# Dependence of the lattice parameter c of YAlO3 (P3m1) on share of O replaced by N

For YAlO3 (P3m1), we seek the share of O replaced by N giving a lattice parameter c of 6.6393 Å, with a tolerance of 0.0100 Å, from PBE calculations carried out in Quantum ESPRESSO 7.5. Calculations are available only at 0, 4.76, 8.33 and 16.67 %.

Starting at 8.33 %, we obtain 6.7008 Å.

With the value too high and only one point available, the direction is unclear. A second run at 16.67 % gives 6.8915 Å.

The linear estimate from the last two runs places the target near 5.6 %. We run at 4.76 %, the closest available setting, and obtain 6.6419 Å.

This result lies within the tolerance, which ends the search after three runs.